An elastic constant C12 of 33.5 GPa, to within 3.0 GPa, is sought among 12 crystals that contain gallium. Each candidate in turn is calculated with PBEsol in VASP 6.6.1.

Earlier calculations provide the volume per atom of every candidate, as listed in the following table.

```
candidate       structure  volume per atom (Å³)
Al3Ga2Sb4As           R3m                27.732
ZrGaAu       half-Heusler                20.078
Al2Ga3InN6          P-4m2                11.674
GaSb             wurtzite                28.511
Li2GaNi3             R-3m                12.639
Al3GaSb2As2           R3m                26.032
GaCo2Re           Heusler                12.232
AlGaAg2O4           P-3m1                11.438
ScGaAsP               R3m                24.133
Ga4SbN3            P6_3mc                14.867
Cr3GaP              Pm-3m                15.087
Al5GaP2N4            P31m                13.432
```

Among crystals that contain gallium, a larger volume per atom has mostly gone with a lower elastic constant C12 in earlier results, and the choice of candidates is guided by this.

For ScGaAsP, the first candidate, the elastic constant C12 comes out at 46.5 GPa. This is too high, so the next candidate has a larger volume per atom: Al3GaSb2As2, with 26.032 Å³. It gives 38.7 GPa. Joining the last two results by a straight line gives a volume per atom of about 27.298 Å³ for the target. Al3Ga2Sb4As, with 27.732 Å³, is the closest of those remaining and gives 34.5 GPa. The crystal sought has therefore been found, after three runs.